Which of 14 crystals that contain silicon has a band gap of 1.6 eV within 0.2 eV? Candidates are calculated one at a time with PBE in GPAW 26.7.0. The geometries used here come from an earlier relaxation with PBEsol. For guidance, the already known mean atomic mass of the candidates is tabulated below.

| candidate | structure | mean atomic mass (u) |
|---|---|---|
| ZnCdSiO4 | Imma | 38.55 |
| Si3CO8 | R3m | 18.69 |
| MnCo2Si | Heusler | 50.22 |
| Fe2NiMo2Si4 | P3m1 | 52.74 |
| YTaSi2O8 | I-4m2 | 37.83 |
| ZrHfSi2O8 | P-4m2 | 37.82 |
| Si3Ge | P2/m | 39.22 |
| Zr4Si5Ge3 | Cm | 60.27 |
| Si2N2O | Cmc2_1 | 20.04 |
| YPd2Si2 | I4/mmm | 71.58 |
| Co2SiGe | P4/mmm | 54.65 |
| SiPbS4 | I-4 | 60.59 |
| Ti7NiSi8 | Cm | 38.65 |
| Li4ZrTiSi2O10 | P4mm | 21.28 |

Within crystals that contain silicon, earlier results link a higher mean atomic mass to a smaller band gap in most cases. The selection relies on this.

1. The first candidate is Fe2NiMo2Si4, with a band gap of 0.0 eV.
2. The last value is too low. Moving to a lower mean atomic mass, the next candidate is Ti7NiSi8, with 38.65 u. It gives 0.0 eV.
3. Since the value falls short of the target, Li4ZrTiSi2O10 is chosen next for its lower mean atomic mass of 21.28 u. Result: 3.3 eV.
4. Since the value exceeds the target, ZrHfSi2O8 is chosen next for its higher mean atomic mass of 37.82 u. Result: 3.4 eV.
5. The value for ZrHfSi2O8 is further from the target than before, which the rule of thumb does not predict. Other factors besides the mean atomic mass apply, and the search proceeds. Since the value exceeds the target, ZnCdSiO4 is chosen next for its higher mean atomic mass of 38.55 u. Result: 1.6 eV.

With 1.6 eV, ZnCdSiO4 meets the target of 1.6 eV.